# Matching a desired density across crystals of space group Cm that contain oxygen

We sought which of 13 crystals of space group Cm that contain oxygen has a density of 4.6 g/cm³, within 0.1 g/cm³, calculating the density one candidate at a time with PBEsol in VASP.

The previously known mean atomic masses of the candidates are collected in the following table.

```
candidate       mean atomic mass (u)
YSc2InO6                        39.0
Hf2TiSnO8                       54.3
TaNbCoO6                        47.6
Li3TaNb2O9                      35.4
Ba2ZrHf3Sn2O12                  66.5
MgZn3O4                         35.6
LaYSc3BiO9                      47.7
ZrTi2GeO8                       32.3
SnSeO                           71.2
Sc2Al3InCd3O12                  38.8
VZn2AsO7                        33.5
KLaC2O6                         29.8
Lu2ScNbO7                       54.5
```

Among crystals of space group Cm that contain oxygen, a higher mean atomic mass has mostly gone with a higher density in earlier results, and the choice of candidates is guided by this.

We began with Lu2ScNbO7, whose density comes out as 6.0 g/cm³. The value lies above the target, and the next candidate, Sc2Al3InCd3O12, has a lower mean atomic mass of 38.8 u. It yields 5.4 g/cm³. Being too high, this led us to a candidate with a lower mean atomic mass, namely KLaC2O6 (29.8 u), for which the calculation gives 3.7 g/cm³. On a linear estimate, the target should be met at a mean atomic mass near 34.6 u. Li3TaNb2O9, with a mean atomic mass of 35.4 u, is the nearest of the remaining crystals and gives 4.8 g/cm³. On a linear estimate from the two most recent results, the target corresponds to a mean atomic mass near 34.4 u. The closest remaining candidate is VZn2AsO7, at 33.5 u. Its result is 4.6 g/cm³. The search therefore ends with this crystal, which is the one that was sought.